The aim is to identify which of 8 crystals of three elements has a band gap of 4.404 eV, within 0.200 eV. The band gap is calculated for one candidate at a time, using BLYP in VASP. The crystal structures used in these calculations had previously been relaxed with r2SCAN. The following table lists the candidates and their known mean atomic mass.

| candidate | structure | mean atomic mass (u) |
|---|---|---|
| ZrNb5N6 | P-6m2 | 53 |
| PtSi3P2 | P1 | 57 |
| KClO3 | P2_1/m | 25 |
| TaCu3Se4 | I-42m | 86 |
| In7Sb3As4 | R3m | 105 |
| SiGeO4 | P2 | 27 |
| Ag3PO4 | R3c | 52 |
| Al6CuRu2 | C2/m | 48 |

Among crystals of three elements, a higher mean atomic mass has mostly been found together with a smaller band gap in earlier results, and the search is directed accordingly. The first candidate is KClO3, whose band gap comes out as 5.575 eV. This is too high, so a crystal with a higher mean atomic mass is chosen next: Al6CuRu2, with a mean atomic mass of 48 u. It gives 0.000 eV. A linear estimate from the two most recent results puts the target near a mean atomic mass of 30 u. The nearest remaining candidate is SiGeO4 (27 u), which yields 4.490 eV. This is the crystal that was sought, and the search concludes here.